Which biaxial strain in the (0001) plane gives Li2ZnCdP2 (R3m) a density of 4.307 g/cm³, within 0.010 g/cm³? Calculations with PET-OMAD-S in UPET will tell us. Before guessing, remember that the setting can only be -2, -1, 0, +1 and +2 %, because those are the runs we are able to do.

First we try +2 %, which gives 4.057 g/cm³. Here is the reasoning. The value is too low, and stretching a crystal usually lowers its density. Following that, we pick +1 % and get 4.119 g/cm³. A straight line through the last two runs hits the target at about -2.0 %. The nearest available setting is -2 %, and there we get 4.310 g/cm³. So we are within the tolerance of the target and can stop here.

To keep track, the table below lists every run in the order we made them.

| strain (%) | density (g/cm³) |
|---|---|
| 2 | 4.057 |
| 1 | 4.119 |
| -2 | 4.310 |